Crystals that contain germanium: locating a crystal by its formation energy

Among 11 crystals that contain germanium, I searched for a formation energy of -1.97 eV/atom within 0.09 eV/atom, running SevenNet-0+D3(BJ) in SevenNet 0.13.0 for one candidate at a time. For reference, here is the volume per atom of every candidate, taken from earlier calculations:

| candidate | structure | volume per atom (Å³) |
|---|---|---|
| Li4GeO4 | Cmcm | 9.6 |
| Rb2GePbO4 | C2 | 21.1 |
| Zn2GeSnO6 | C2/m | 11.6 |
| SiGeSn2O8 | Imm2 | 10.6 |
| Si3Ge3As2P4 | Cm | 21.0 |
| SiGeSn2O8 | Pm | 10.5 |
| Zr2SiGeO8 | Imm2 | 10.9 |
| SiGeO4 | Cmmm | 8.7 |
| GeSn3Se7S | Pm | 24.4 |
| ZrGeO4 | Pmn2_1 | 11.3 |
| SiGeO4 | C222_1 | 14.1 |

Among crystals that contain germanium, a larger volume per atom has mostly gone with a higher formation energy in earlier results, so the search uses that.

I started with Si3Ge3As2P4. Result: -0.07 eV/atom. The result is too high. Li4GeO4, whose volume per atom is 9.6 Å³ and so smaller, gives -2.11 eV/atom. A linear estimate through the last two runs gives about 10.4 Å³ in volume per atom. The closest candidate not yet run is SiGeSn2O8 (Pm), at 10.5 Å³. It gives -1.94 eV/atom. This crystal meets the target within the tolerance. Total: three runs.